Task: find the pressure at which MoTeO6 (P4/mmm) has a volume per atom of 13.467 Å³, within 0.020 Å³. The runs use PBEsol in VASP 6.6.1. The available settings are 0, 1.5, 3 and 6 GPa, and no others.

The calculation at 0 GPa comes first. It gives 13.580 Å³. The result is too high. Recall that pressure lowers the volume per atom. We therefore try 1.5 GPa and get 13.479 Å³. That is close enough. The search took two runs.